The question is which biaxial strain in the (111) plane brings the maximum zone-centre phonon frequency without LO shift of ZnO (zinc blende) to 451.19 cm⁻¹, within 3.00 cm⁻¹. Calculations with rigid-ion Morse in LAMMPS 22 Jul 2025 answer it. The set of possible settings is limited to -1.5, 0, +1.5 and +3 %.

The first run, at 0 %, gives 472.20 cm⁻¹. The value is too high, and one run gives no direction. So the next run is at +3 %. It gives 435.70 cm⁻¹.

Fitting a straight line to the last two points puts the target at about +1.7 %. The run at +1.5 %, the nearest option, gives 452.30 cm⁻¹. The result lies within the tolerance. No further runs are needed.